Which of 9 crystals of four elements has a mean nearest-neighbour distance of 2.80 Å, within 0.03 Å? The mean nearest-neighbour distance is calculated with PET-MAD-S 1.6 in UPET 0.3.1, one candidate at a time.

The mean atomic mass is already known for each candidate:

```
candidate            mean atomic mass (u)
Zr2ZnNiGe2 (Immm)                      75
KYPt2Sb2 (Pmm2)                       127
ZnAlGaO4 (R3m)                         32
Al3Ga3AsN5 (P3m1)                      36
Sr2ZrTiO6 (I4/m)                       41
YSc2Al2N5 (I4mm)                       30
Sc2AlGaN4 (P3m1)                       30
TiNbV2Si4 (Pmmm)                       44
Ni6Cu2PdSn3 (P-3m1)                    78
```

For crystals of four elements, earlier results link the mean atomic mass to the mean nearest-neighbour distance: where the mean atomic mass is higher, the mean nearest-neighbour distance is mostly larger. The choice of candidates follows this. The search starts with ZnAlGaO4, which gives 1.92 Å. Since the value is below the target, KYPt2Sb2 is chosen for its higher mean atomic mass of 127 u. Its result is 2.80 Å. This is the crystal sought. The search took two runs.